The task was to determine the biaxial strain in the (110) plane that brings the mean nearest-neighbour distance of CuCl (zinc blende) to 2.3877 Å within 0.0009 Å. I used GFN1-xTB in tblite 0.8.0 for this. Please keep in mind that the runs are restricted to -1.5, -0.75, 0, +0.75 and +1.5 %.

The first run, at 0 %, gave 2.3850 Å. With the result too low, I relied on the fact that stretching a crystal usually moves its atoms apart. That points towards +1.5 %, which gave 2.3942 Å. A linear estimate from the last two runs places the target at about +0.44 %. I ran the nearest available setting, +0.75 %, and obtained 2.3895 Å. No setting meets the requirement. The target of 2.3877 Å lies between the results for 0 % and +0.75 %, which are neighbouring settings, but neither result is within the tolerance. The closer of the two is +0.75 %, with 2.3895 Å. A straight line between the two results reaches 2.3877 Å at about +0.45 %.